**Density of BN (P6_3/mmc) as a function of biaxial strain in the (0001) plane**

At what biaxial strain in the (0001) plane does the density of BN (P6_3/mmc) come to 2.32 g/cm³, within 0.01 g/cm³? To answer this, we carried out rev-vdW-DF2 calculations with VASP. The setting can take only the values -2.4, -1.2, 0, +1.2 and +2.4 %, and no other values were available for the calculations.

Starting at -1.2 %, we obtain 2.38 g/cm³. Our value is too high. We know that stretching a crystal usually lowers its density, so the next setting to try is +1.2 %, and it yields 2.27 g/cm³. Fitting a straight line to the last two points gives an estimate of about +0.1 %. The next run is at the nearest available setting, 0 %, and gives 2.32 g/cm³. This is within the tolerance, so the search is complete.